## Finding the biaxial strain in the (001) plane that gives CuAu (P4/mmm) a target Fermi velocity

This section searches for the biaxial strain in the (001) plane at which CuAu (P4/mmm) has a Fermi velocity of 10.6 ×10⁵ m/s, within 0.1 ×10⁵ m/s. The runs use PBE in Elk. The data set covers -2, -1, 0, +1 and +2 % and no intermediate settings.

At 0 %, the starting run gives 11.1 ×10⁵ m/s. One run cannot show the direction, and this one came out too high. The next run, at +1 %, gives 11.3 ×10⁵ m/s. The last two runs, joined by a straight line, point to about -2.5 %. The nearest setting available is -2 %, and it gives 10.6 ×10⁵ m/s. That result is close enough to 10.6 ×10⁵ m/s, and the search stops after three runs.